Which of 14 crystals that contain lanthanum has a volume per atom of 12.766 Å³, within 0.500 Å³? Volume per atom is calculated one candidate at a time with r2SCAN+rVV10 in the unnamed code.

Mean atomic mass, already known, for each candidate:

```
candidate	structure	mean atomic mass (u)
Ba2LaNbO6	C2/m	60.2
CaLa2MnO6	R-3	46.9
La2SnPbO6	R-3	70.0
LaZnSbS	P4/nmm	89.5
LaYTa2S8	Cm	70.5
LaNiBi	half-Heusler	135.5
SrLaZr2O6	I-42m	50.5
LaScGa2O6	I-42m	41.9
LaScTa2S8	Cm	66.9
La2ZrCoO6	Fm-3m	52.4
LaNbAlPbO6	P4_2/mmc	56.2
La2HfPbO6	R-3	76.0
La2TiPbO6	R-3	62.9
La2ZrPbO6	R-3	67.2
```

Among crystals that contain lanthanum, a higher mean atomic mass has mostly gone with a larger volume per atom in earlier results. The choice follows this.

La2ZrPbO6 first: 16.112 Å³.

This is too high, so a crystal with a lower mean atomic mass is taken next: La2ZrCoO6, whose mean atomic mass is 52.4 u. It gives 12.905 Å³.

This is the crystal sought, found after two runs.